For SnSeS (P3m1), the biaxial strain in the (0001) plane giving a mean nearest-neighbour distance of 2.655 Å (within 0.002 Å) is determined by PBE+D3(BJ) calculations in GPAW. Only the settings -1.6, -0.8, 0, +0.8 and +1.6 % are accessible to the calculations.

At 0 %, the first run yields 2.646 Å. The value so far is too low. Since stretching a crystal usually moves its atoms apart, the next setting is +0.8 %, which gives 2.654 Å. The result meets the target of 2.655 Å within tolerance, so the search stops here, after two runs.